### Matching a target Debye temperature within crystals of space group Pm-3n

A Debye temperature of 313.1 K, within 10.0 K, is sought among 11 crystals of space group Pm-3n. The Debye temperature of each candidate is obtained separately from a PBEsol calculation in VASP. For each candidate the mean nearest-neighbour distance is already known from earlier calculations, and these values are collected in the following table.

```
candidate  mean nearest-neighbour distance (Å)
V3Rh                                    2.4293
PtW3                                    2.5684
Cr3Sn                                   2.4355
Cr3Ga                                   2.3339
Nb3Rh                                   2.6280
Cr3Si                                   2.2979
Al3Pt                                   2.5423
V3Cu                                    2.3947
Ti3Pt                                   2.5618
Cr3Ge                                   2.3305
Ta3Au                                   2.6646
```

Among crystals of space group Pm-3n, a larger mean nearest-neighbour distance has generally gone together with a lower Debye temperature in earlier results, which helps to decide which candidate to try.

The crystal Cr3Ga comes first, and its Debye temperature turns out to be 589.6 K.

That is too high, so a crystal with a larger mean nearest-neighbour distance is chosen next: PtW3, whose mean nearest-neighbour distance is 2.5684 Å. It gives 318.1 K.

This meets the target of 313.1 K within the tolerance, so this crystal is the match, after two runs.